Searching crystals of the Cu3Au type that contain nickel for a target longitudinal speed of sound

We have 11 crystals of the Cu3Au type that contain nickel and want one whose longitudinal speed of sound is 6.00 km/s, give or take 0.06 km/s. The longitudinal speed of sound is calculated with PBEsol in VASP, one candidate at a time. Earlier calculations already give the mean nearest-neighbour distance of each candidate, listed below.

| candidate | mean nearest-neighbour distance (Å) |
|---|---|
| ScNi3 | 2.58 |
| MnNi3 | 2.48 |
| NiPt3 | 2.70 |
| Ni3Cu | 2.46 |
| NiHg3 | 2.95 |
| ZrNi3 | 2.61 |
| Ni3Pd | 2.54 |
| Ni3Pt | 2.55 |
| NiW3 | 2.73 |
| Ni3Ag | 2.56 |
| GaNi3 | 2.50 |

Earlier results for crystals of the Cu3Au type that contain nickel show that those with a larger mean nearest-neighbour distance mostly have a lower longitudinal speed of sound. We use this to guide the choice.

The search opens with Ni3Pt. Its longitudinal speed of sound is 5.31 km/s. The result is below the target, so the next pick has a smaller mean nearest-neighbour distance. That is Ni3Cu, with 2.46 Å, and it gives 5.95 km/s. With that, we have found the crystal we wanted, and no further candidates need checking.